The goal is the share of Sn replaced by Ge at which Si2SnC (R3m) has a lattice parameter a of 3.6346 Å, to within 0.0100 Å. Each run uses MACE-MPA-0 in MACE 0.3.16. Only 0, 33.3, 66.7 and 100 % are open to calculation.

We start at 66.7 % and get 3.5477 Å. The value is too low. One run cannot tell the direction. We try 33.3 % next and get 3.6290 Å. That is within the tolerance, so no further run is needed. Total: two runs.